**Finding a crystal with a chosen ionisation energy among films with (11-20) faces**

We look for an ionisation energy of 4.00 eV, within 0.08 eV, among 10 films with (11-20) faces. The candidates are calculated one after the other with LDA, run in VASP 6.6.1. These results rest on structures relaxed with PBEsol, which is another method than the one used here.

Before we begin, it helps to see what is known. Earlier calculations give the following band gaps for the candidates.

```json
[
  {"candidate": "TlSbPBr(11-20)", "crystal structure": "R3m", "film": "4.0 Å", "band gap (eV)": 1.03},
  {"candidate": "Al3AsP2(11-20)", "crystal structure": "P3m1", "film": "3.9 Å", "band gap (eV)": 2.04},
  {"candidate": "BaTlSiH(11-20)", "crystal structure": "P3m1", "film": "9.0 Å", "band gap (eV)": 0.40},
  {"candidate": "AlCuO2(11-20)", "crystal structure": "P6_3/mmc", "film": "7.1 Å", "band gap (eV)": 1.56},
  {"candidate": "Ca2SbCl(11-20)", "crystal structure": "P3m1", "film": "11.4 Å", "band gap (eV)": 1.10},
  {"candidate": "AlInO3(11-20)", "crystal structure": "R3c", "film": "10.3 Å", "band gap (eV)": 1.82},
  {"candidate": "ZrSiC2(11-20)", "crystal structure": "R3m", "film": "6.6 Å", "band gap (eV)": 0.71},
  {"candidate": "Y2SO2(11-20)", "crystal structure": "P-3m1", "film": "7.5 Å", "band gap (eV)": 2.45},
  {"candidate": "ScAlN2(11-20)", "crystal structure": "P3m1", "film": "8.3 Å", "band gap (eV)": 2.14},
  {"candidate": "SiGe2Sn(11-20)", "crystal structure": "R3m", "film": "8.2 Å, H-capped", "band gap (eV)": 0.95}
]
```

Earlier results for films with (11-20) faces show that those with a larger band gap mostly have a higher ionisation energy. We use this to guide the choice.

1. Our first calculation is for ScAlN2(11-20). The ionisation energy is 4.60 eV.
2. The value is above the target. We therefore choose AlInO3(11-20), which has a smaller band gap of 1.82 eV, and obtain 6.97 eV.
3. The result for AlInO3(11-20) moved away from the target, against the rule of thumb. So the band gap is not all that matters. The search goes on. We are above the target, so the next crystal should have a smaller band gap. BaTlSiH(11-20) fits, with 0.40 eV, and gives 3.95 eV.

This is within the tolerance of the target, so this crystal is the one we were looking for.